The question: at which pressure does the minimum direct gap of Ge2SeS (Pmn2_1) reach 2.11 eV, within 0.01 eV? We answer it with PBE0@PBE calculations in GPAW 26.7.0. Before these calculations, the structures had been relaxed with rVV10. Runs are possible only at 0, 1.5, 3 and 4.5 GPa.

At 1.5 GPa, the first run gives 2.28 eV. That is above the target. A single run cannot tell the direction, so we also try 3 GPa. It gives 2.22 eV. The last two runs define a straight line. It meets the target at roughly 5.8 GPa. At 4.5 GPa, the nearest setting, we get 2.11 eV. That is close enough to 2.11 eV. We stop here.